This section looks for the biaxial strain in the (001) plane that gives Pt8Si5Ge3 (Pm) a volume per atom of 16.050 Å³, within 0.009 Å³. All runs use SevenNet-l3i5 in SevenNet 0.13.0. Calculations are available only at -1, -0.5, 0, +0.5 and +1 %.

The starting point is -1 %. There the value is 15.966 Å³.

A result that is too low calls for a change of setting. The change is chosen because stretching a crystal usually gives it more volume. 0 % is taken next. It yields 16.056 Å³.

This value is close enough to the target. The search is complete.